At which share of Pb replaced by Sn does HgPb3Te3Se (Amm2) attain a lattice parameter c of 9.050 Å, within a tolerance of 0.005 Å? Calculations with PBEsol in VASP are used to answer this. The set of admissible settings is restricted to 0, 33.3, 66.7 and 100 %.

The search begins at 0 %, where the result is 9.267 Å.

With the first run placed at the limit of the range and its value above the target, the choice of direction is fixed. The workflow proceeds to 66.7 %, for which the result is 9.061 Å.

The direction of the last step was correct, though the target was not yet reached. A run at 100 %, further along, yields 9.048 Å.

The result matches the target within the tolerance, and the workflow stops after three runs.

The setting at which the value would equal 9.050 Å exactly is, by interpolation, about 94.9 %.

The runs described above are listed below in the order in which they were performed.

| share replaced (%) | c (Å) |
|---|---|
| 0 | 9.267 |
| 66.7 | 9.061 |
| 100 | 9.048 |